The question is at which strain along [110] under uniaxial stress the uniaxial stress of CsPbIBr2 (P4/mmm) reaches −0.33 GPa, within 0.03 GPa. This is answered by calculations with PET-MAD-S 1.6 in UPET. Only a fixed set of settings can be used for the runs, namely -1.6, -0.8, +0.8 and +1.6 %.

Starting at −0.8 %, the result is −0.16 GPa. The value so far is too high. Since more stretching needs more tensile stress, the next run uses −1.6 %, which gives −0.32 GPa. With this, the tolerance is satisfied and the search was stopped.